Calculations with PET-MAD-S 1.6 in UPET serve to find the strain along [001] under uniaxial stress that brings the mean nearest-neighbour distance of TiS2 (Fd-3m) to 2.416 Å, to within 0.001 Å. Calculations are available only at -2.4, -1.6, -0.8 and 0 %, so the answer must be chosen from these settings.

The first run, at 0 %, gives 2.427 Å. It is known that stretching a crystal usually moves its atoms apart. The present value is too high, so the search moves to -1.6 % and obtains 2.416 Å. This agrees with the target of 2.416 Å within the tolerance, so the search ends after two runs.